Finding a prescribed elastic constant C33 within crystals that contain aluminium

We look among 12 crystals that contain aluminium for one with an elastic constant C33 of 216.07 GPa, within 10.00 GPa. The candidates are calculated one after the other with SevenNet-l3i5+D3(BJ), using SevenNet.

The table below lists the volume per atom of each candidate, taken from earlier calculations.

| candidate | volume per atom (Å³) |
|---|---|
| Ba2TaAlO6 (P4/mmm) | 13.0 |
| Al5GaN6 (R3) | 10.6 |
| Sc2AlInO6 (P-6m2) | 11.8 |
| Al3InO6 (R3) | 9.6 |
| Al2Ga6TeSe7 (P3m1) | 25.3 |
| LaY2AlO6 (R3) | 12.8 |
| GaAlP2 (P3m1) | 20.2 |
| AlInO3 (R32) | 10.7 |
| ScAlGa2S6 (R3) | 18.4 |
| ScAlB2N4 (P-42m) | 8.8 |
| Li2AlGaGe2 (R3m) | 17.5 |
| ZnAlTlO4 (R3m) | 12.0 |

The choice is guided by earlier results for crystals that contain aluminium, in which those with a larger volume per atom mostly have a lower elastic constant C33.

1. The first candidate is AlInO3, whose elastic constant C33 comes out as 282.65 GPa.
2. The result is above the target. We therefore move to a larger volume per atom and take Ba2TaAlO6 (13.0 Å³), which gives 210.40 GPa.

That matches the target, 216.07 GPa, and the search ends here.